### Tuning the volume per atom of ScBP2 (P-3m1) through the strain along [0001] under uniaxial stress

We searched for the strain along [0001] under uniaxial stress that gave ScBP2 (P-3m1) a volume per atom of 13.905 Å³, within 0.010 Å³. The calculations used PBE+D3(BJ) in VASP. We could run the calculations at -1.5, -0.75, 0, +0.75 and +1.5 % and at no other settings.

The search began at −0.75 %, which gave 13.777 Å³. We had a value that was too low. The physics was clear: stretching a crystal usually gives it more volume. So 0 % came next. Its result was 13.839 Å³. We drew a straight line through the last two results. It hit the target near +0.80 %. We ran the closest setting, +0.75 %, and got 13.901 Å³. This lay within the tolerance of the target, so we stopped.